For KLiTa2O6 (R32), the task is to find the pressure at which the volume per atom comes to 12.384 Å³, give or take 0.030 Å³. The runs were done with SevenNet-0 in SevenNet 0.13.0. Since the calculations can only be done at 0, 2, 4 and 8 GPa, the question really comes down to which of these settings gets closest.

A first run at 8 GPa gives 11.720 Å³.

The current result is too low, and pressure lowers the volume per atom. Putting those two together, the next setting to try was 2 GPa. It gave 12.202 Å³.

If the value changed linearly, the target would be reached near -0.3 GPa. So the next run is at 0 GPa, the nearest setting available, giving 12.389 Å³.

This is close enough to the target of 12.384 Å³, and the search ends after three runs.